A band gap of 1.431 eV, within 0.090 eV, is looked for among 8 crystals of space group I4/mcm. Candidates are calculated singly with PBEsol in GPAW. All structures had been relaxed beforehand, with LDA. Already available for all candidates is the mean atomic mass, as listed below.

```
candidate  mean atomic mass (u)
CaTiO3                    27.19
MgTiO3                    24.03
Ta2Si                    129.99
Hf2Si                    128.35
ZnSnTe2                  109.82
PbTiO3                    60.61
ZnSnSe2                   85.51
SrTiO3                    36.70
```

Among crystals of space group I4/mcm, a higher mean atomic mass has mostly been found together with a smaller band gap in earlier results. The choice of the next candidate was guided by this.

1. The first candidate is Hf2Si, for which 0.000 eV is obtained.
2. Since the value is too low, a lower mean atomic mass is looked for. PbTiO3 (60.61 u) is chosen and gives 1.421 eV.

This crystal matches the target of 1.431 eV within the tolerance and is taken as the result of the search.